Tuning the volume per atom of TiPtTe4 (P2/m) by pressure

Exercise: at which pressure does the volume per atom of TiPtTe4 (P2/m) reach 25.610 Å³, within 0.100 Å³? Calculations with r2SCAN+D3(BJ) in VASP 6.6.1 answer this. The available settings are limited to 0, 2, 4 and 6 GPa.

Run 1, at 0 GPa, gives 26.827 Å³. The value is too high. We know that pressure lowers the volume per atom, so 2 GPa is the setting to try, and it yields 25.559 Å³. This lies within the tolerance, so the search ends after two runs. Exactly 25.610 Å³ would lie at about 1.92 GPa, by interpolation between the runs.